We look for the biaxial strain in the (001) plane at which TiO2 (P4_2/mnm) has a strain normal to the plane of -0.5 %, within 0.1 %, using PBEsol in VASP 6.6.1. Keep in mind that runs can be done only at -1.5, -0.75, +0.75 and +1.5 %.

We start at -1.5 % and obtain 1.0 %.

Our value is too high. It is known that a crystal that is stretched in a plane usually gets thinner across it. Following that, we try +0.75 % and obtain -0.5 %. This is within the tolerance, so the search ends here.